Calculations with HSE06+D3 in VASP 6.6.1 were used to determine at which share of Te replaced by Se the mean nearest-neighbour distance of Bi2Te2S (R-3m) came to 2.9507 Å, within 0.0070 Å. Only the settings 0, 25, 50, 75 and 100 % were available for the runs.

Starting at 0 %, the first result was 3.0048 Å. At the outermost setting the value was too high. This left the settings on one side only, and of these 25 % was taken next. It gave 2.9459 Å. The result lay within the tolerance of the target, so the search for 2.9507 Å was complete after two runs.